Here is how I searched the 13 crystals of space group Imm2 that contain phosphorus for one with a maximum zone-centre phonon frequency without LO shift of 305.4 cm⁻¹, to within 10.0 cm⁻¹. Each maximum zone-centre phonon frequency without LO shift was calculated separately with PBE in VASP.

The mean atomic mass was known beforehand for all candidates, and I have listed it in the table below.

\begin{tabular}{lr}
\hline
candidate & mean atomic mass (u) \\
\hline
AlGa2As2P & 58 \\
In5As3P2 & 86 \\
Al3PN2 & 23 \\
Al5As4P & 47 \\
Ga2SbAs2P & 74 \\
Al3AsP2 & 36 \\
In5SbAs2P2 & 91 \\
Al4GaAs2P3 & 42 \\
AlGaInP3 & 51 \\
Al2InAs2P & 58 \\
TaVP2 & 73 \\
Ga2In3As2P3 & 73 \\
Al5P4N & 27 \\
\hline
\end{tabular}

Among crystals of space group Imm2 that contain phosphorus, a higher mean atomic mass has mostly gone with a lower maximum zone-centre phonon frequency without LO shift in earlier results, which helped decide which candidate to try.

1. The search began with Al5As4P, at 410.7 cm⁻¹.
2. To bring the value down, the next candidate needed a higher mean atomic mass, so I took TaVP2 (73 u), which gave 397.1 cm⁻¹.
3. Being too high, the result pointed to a crystal with a higher mean atomic mass. That was In5SbAs2P2, at 91 u, with a result of 297.2 cm⁻¹.

This is therefore the crystal the search was meant to find, reached after three runs.